**How the share of Ni replaced by Co can bring NiPt4 (I4/m) to a wanted net spin moment per atom**

The aim of this part is to find the share of Ni replaced by Co at which the net spin moment per atom of NiPt4 (I4/m) reaches 0.400 μB, to within 0.020 μB, using PBEsol calculations in GPAW 26.7.0. Only the settings 0, 33.3, 66.7 and 100 % were available for the runs.

I started with a run at 0 %, which gives 0.238 μB. A value below the target was obtained in the first run, which used a setting at one end of the range. The search is therefore continued on the one remaining side, with 66.7 %. The result is 0.496 μB. Drawing a straight line through the last two results, the target would be reached at about 42 %. The closest setting available is 33.3 %, and it gives 0.393 μB. This is close enough to the target of 0.400 μB, so the search ended after three runs.